**TaAlCoRu (P4mm) and pressure: a step-by-step search for a wanted lattice parameter a**

Suppose we want the lattice parameter a of TaAlCoRu (P4mm) to be 3.060 Å, within 0.001 Å. At which pressure does this happen? We find out through calculations with MACE-MPA-0, run in MACE. Only 0, 2, 4 and 6 GPa are available as settings for the runs, and any answer must be chosen from among them.

At 0 GPa, the starting point of the search, the result is 3.085 Å.

Since the result so far is too high and since pressure usually shortens the lattice parameters, the sensible next step is 2 GPa. Running it gives 3.076 Å.

A linear estimate from the last two runs points to roughly 5.6 GPa. The nearest setting we can use is 6 GPa, which gives 3.061 Å.

This is close enough to 3.060 Å to count as a match, so no further runs are needed. In total we made three runs.